Worked example: the biaxial strain in the (111) plane at which SiGe5N8 (F-43m) reaches a given density

Worked exercise: using PBE in VASP, determine the biaxial strain in the (111) plane for which the density of SiGe5N8 (F-43m) equals 5.850 g/cm³ to within 0.020 g/cm³. The settings at which a run can be made are 0, +1, +2 and +3 %, and none besides.

A first calculation at 0 % yields 6.008 g/cm³. It is known that stretching a crystal usually lowers its density. With the present result too high, that points us towards +2 %, and the calculation there gives 5.808 g/cm³.

With the target bracketed by 0 % and +2 %, the next trial is at +1 %, which returns 5.908 g/cm³. The neighbouring settings +1 % and +2 % give results on either side of the target of 5.850 g/cm³, and neither is within the tolerance. Of the two, +2 % comes closer, with 5.808 g/cm³. If the result varied linearly between them, the target would be reached at about +1.6 %.